Finding the right pressure for a chosen volume per atom in Sr2TiMnO6 (P4/mmm)

The question here is which pressure brings the volume per atom of Sr2TiMnO6 (P4/mmm) to 11.124 Å³, within 0.030 Å³. We answer it with PBEsol calculations in VASP. The possible settings are 0, 4, 8 and 12 GPa. Runs at other values are not an option.

A first calculation at 12 GPa yields 10.710 Å³. Physics gives a clear hint here, since pressure lowers the volume per atom. As the value so far is too low, the next step is 8 GPa, which yields 10.899 Å³.

The linear estimate from the last two runs is about 3.2 GPa. The nearest setting to that is 4 GPa, and the run there gives 11.107 Å³. That is within the tolerance, so the search ends here after three runs.